The question was which of 12 crystals of space group P4/mmm comes to a mean nearest-neighbour distance of 2.10 Å, within 0.03 Å. I calculated the mean nearest-neighbour distance one candidate at a time with r2SCAN+rVV10 in the unnamed code.

I started from the known mean atomic mass of each candidate, listed in the table below.

| candidate | mean atomic mass (u) |
|---|---|
| CaPd5Se | 93.0 |
| InNi2Cu | 73.9 |
| BaMg4Si3 | 39.9 |
| BaZr2PbO6 | 62.3 |
| SrYFe2O5 | 40.9 |
| Ba2VInO6 | 53.6 |
| K2SnPbI6 | 116.6 |
| AlRh2Mo | 82.2 |
| CsLiCoF4 | 39.3 |
| CsLiZnF4 | 40.2 |
| AlCuPt2 | 120.2 |
| BaHf2PbO6 | 79.8 |

Earlier results for crystals of space group P4/mmm show that those with a higher mean atomic mass mostly have a larger mean nearest-neighbour distance, and I used this to guide the choice.

My first choice was BaZr2PbO6, and its mean nearest-neighbour distance turned out to be 2.25 Å.

Since the result was above the target, I moved to Ba2VInO6, with a lower mean atomic mass of 53.6 u, and got 2.13 Å.

That makes this crystal the one being looked for, and the search stops here.